# A screen of crystals of space group R3 by band gap

This page records a search among 12 crystals of space group R3 for a band gap of 2.524 eV (tolerance 0.100 eV). Each candidate was calculated individually with PBEsol+U as implemented in SIESTA. Before these calculations, all structures were relaxed with PBE.

For every candidate, the mean atomic mass is known beforehand and given below.

| candidate | mean atomic mass (u) |
|---|---|
| Li2WSnO6 | 41 |
| Mg2SiGeO6 | 25 |
| TiBe2GeO6 | 23 |
| Mg2HfSiO6 | 35 |
| Ti2MnZnO6 | 31 |
| Mg2ZrSiO6 | 26 |
| Mg2SiSnO6 | 29 |
| TiCd2GeO6 | 44 |
| TiZn2GeO6 | 35 |
| Li2ZrWO6 | 38 |
| Ti2CdGeO6 | 38 |
| Mg2TiGeO6 | 27 |

Among crystals of space group R3, a higher mean atomic mass has in earlier results mostly gone together with a smaller band gap, and the search makes use of this. Starting with Mg2HfSiO6, the result is 4.739 eV. As the result exceeds the target, the search moves to a higher mean atomic mass. The next candidate, TiCd2GeO6 (44 u), yields 2.105 eV. The last two results define a straight line. It reaches the target at a mean atomic mass of about 43 u. Among those left, Li2WSnO6 is closest, at 41 u, and gives 2.477 eV. This is the crystal that was looked for, and the search concludes after three runs.